Which of 15 crystals that contain platinum reaches a volume per atom of 12.17 Å³ within 0.30 Å³? I address this with PBEsol calculations in VASP, one candidate after another.

I use the known mean atomic mass of the candidates, given below, to guide the search.

| candidate | structure | mean atomic mass (u) |
|---|---|---|
| Cr3Pt | P6_3/mmc | 88 |
| InCuAgPt | Pmmm | 120 |
| MnFePd3Pt3 | Amm2 | 127 |
| Cu3Pt | Pmmm | 96 |
| Fe2CoNi8Pt | Amm2 | 70 |
| AgPt | CsCl type | 151 |
| NiPtSi | I-4m2 | 94 |
| PdPt | P4/nmm | 151 |
| MnCo2Pt | Pmmm | 92 |
| Fe2Ni9Pt | Cmmm | 70 |
| Cu2AgPt | R-3m | 108 |
| TaPt | P4/mmm | 188 |
| ZrPtGe2 | Pmc2_1 | 108 |
| Al2InPt | P-3m1 | 91 |
| CuPt2W | P4/mmm | 159 |

Among crystals that contain platinum, a higher mean atomic mass has mostly gone with a larger volume per atom in earlier results, and I rely on this to choose among the candidates.

1. I begin with InCuAgPt and find a volume per atom of 15.73 Å³.
2. The result exceeds the target. I therefore choose Fe2CoNi8Pt, whose mean atomic mass is lower at 70 u, and obtain 10.96 Å³.
3. Drawing a straight line through the two most recent results, I place the target at a mean atomic mass of about 83 u. Among those left, Cr3Pt (88 u) lies nearest and gives 12.30 Å³.

This crystal matches the target of 12.17 Å³ within the tolerance, so it is the one I was looking for. The search took three runs.